Adjusting strain along [100] under uniaxial stress to reach a target mean nearest-neighbour distance in TaW (Cmmm)

Using EAM in LAMMPS, runs on TaW (Cmmm) are made at several values of strain along [100] under uniaxial stress until the mean nearest-neighbour distance comes to 2.7940 Å, within 0.0009 Å. It should be recorded that runs were possible at -3, -1.5, 0, +1.5 and +3 % and at no other settings.

The first run, at 0 %, gave 2.7895 Å. Since the value so far is too low and stretching a crystal usually moves its atoms apart, the search continued with +1.5 %. This run gave 2.7940 Å. This result falls within the accepted tolerance around the target of 2.7940 Å. No further setting was tested.